For NaLaZr2O6 (Pmm2), we searched for the pressure at which the minimum direct gap equals 4.13 eV to within 0.01 eV, using r2SCAN as implemented in VASP 6.6.1. All structures were taken from an earlier relaxation with PBE. Runs could be performed only at 0, 3, 6 and 9 GPa.

A first run at 0 GPa gives 4.30 eV. Because the first run was made at an extreme setting and its value came out too high, the search can move in one direction only. With 6 GPa, the result is 4.18 eV.

The linear estimate based on the last two runs is about 8.5 GPa. At 9 GPa, the nearest setting available, the result is 4.13 eV. The result falls within the tolerance, which completes the search after three runs.